To find where the volume per atom of Nb3AsP2 (Cm) comes to 16.826 Å³, within 0.020 Å³, we vary the biaxial strain in the (001) plane and calculate each setting with PBE in GPAW. We can compute the crystal only at 0, +0.75, +1.5 and +2.25 %.

Starting at +0.75 %, we get 16.675 Å³. The value so far is too low. Since stretching a crystal usually gives it more volume, the next run moves to +1.5 %, which gives 16.825 Å³. That meets the target of 16.826 Å³ within the tolerance, so no further runs are needed.